### Adjustment of share of Se replaced by S to a target formation energy in ThSe3 (P2_1/m)

For ThSe3 (P2_1/m), the share of Se replaced by S is sought at which the formation energy equals -1.67 eV/atom within a tolerance of 0.01 eV/atom. The calculations use r2SCAN+D3(BJ) in the unnamed code. At settings other than 0, 33.3, 50, 83.3 and 100 %, no runs could be done.

The calculation at 83.3 % serves as a starting point and gives -1.81 eV/atom. As the value is too low and its dependence on the setting is not yet known, a second calculation is performed at 100 %. It yields -1.85 eV/atom.

Drawing a straight line through the two most recent results gives an estimate of about 25 %. At the nearest available setting, 33.3 %, the value is -1.67 eV/atom. The result therefore agrees with the target of -1.67 eV/atom within the tolerance, and no further run is needed.

The runs described above are listed below in the order in which they were carried out.

```
share replaced (%)	formation energy (eV/atom)
83.3	-1.81
100	-1.85
33.3	-1.67
```